## Finding the biaxial strain in the (001) plane that gives SrWO4 (I4_1/a) the mean nearest-neighbour distance we want

Which biaxial strain in the (001) plane gives SrWO4 (I4_1/a) a mean nearest-neighbour distance of 1.918 Å, to within 0.001 Å? We find out by calculating with PET-OMAD-S in UPET 0.3.1. The settings we can actually compute are -4.5, -3, -1.5 and 0 %, and that is the full list.

At 0 %, our first calculation gives 1.922 Å. Right now we are too high. Here the physics helps: stretching a crystal usually moves its atoms apart. That points us to −3 %, which gives 1.910 Å. A straight line through the last two runs hits the target at about −1.0 %. The nearest setting we can use is −1.5 %, and it gives 1.918 Å. This one lands close enough to 1.918 Å, inside the tolerance, and the search ends.